# Finding the biaxial strain in the (010) plane that gives Zn2Al3GaO8 (Cm) a chosen minimum direct gap

The question here is at which biaxial strain in the (010) plane the minimum direct gap of Zn2Al3GaO8 (Cm) reaches 4.16 eV, to within 0.01 eV. We answer it with mBJ calculations in VASP. Keep in mind that a different method, LDA, was used to relax the crystal structures before these calculations were done. Keep in mind that the search is limited to the settings -4.5, -3, -1.5 and 0 %, because runs can only be carried out at these.

To start, we try 0 %, which gives 4.02 eV.

We started at the edge of the range of settings. That result was too low, which left only the settings on one side as candidates. Of these, -1.5 % came next, with a result of 4.08 eV.

A linear estimate from the last two runs puts the target at roughly -3.5 %. The nearest setting available is -3 %, and the run there yields 4.16 eV.

The value is within the tolerance, which completes the search after three runs.